The target for AuSn (NiAs type) is a lattice parameter a of 4.37 Å, within 0.01 Å. The setting to find is the pressure, and MACE-MPA-0 calculations in MACE are used for it. The available settings are 0, 2, 4 and 6 GPa, and no others.

The first run, at 0 GPa, gives 4.42 Å. We are too high at the moment. Since pressure usually shortens the lattice parameters, 2 GPa is the sensible next step. It comes out at 4.38 Å. That matches 4.37 Å within the tolerance, so no more runs are needed.